**Finding the strain along [11-20] under uniaxial stress that gives AlN (wurtzite) a set band gap**

The band gap of AlN (wurtzite) depends on the strain along [11-20] under uniaxial stress. We look for the setting that gives 4.11 eV, within 0.01 eV. Each run uses PBE in FLEUR MaX-R8.1. The crystal structures come from an earlier relaxation with PBEsol. We can run the calculation only at 0, +1, +2 and +3 %.

At 0 % the calculation gives 4.18 eV. The first run used a setting at one end of the range and gave a value that is too high. Only settings on one side remain. The next run therefore uses +2 %, which gives 4.04 eV. We draw a straight line through the last two results. It hits the target near +1.0 %. We run at +1 %, the closest setting, and get 4.11 eV. This is close enough. We end the search here.